At which strain along [1-100] under uniaxial stress does the minimum direct gap of AlGa2InO6 (R3) come to 2.46 eV, within a tolerance of 0.01 eV? Calculations with PBE, carried out in VASP, are used to answer this. Runs were possible at 0, +1, +2 and +3 % only, and the discussion below is confined to these settings.

At 0 %, the initial calculation yields a value of 2.57 eV. An extreme setting was chosen for the first run, and the result exceeds the target. Consequently the search is confined to one side of the range. The next run, at +2 %, returns 2.46 eV. The deviation from the target is within the tolerance. The search is accordingly complete after two runs.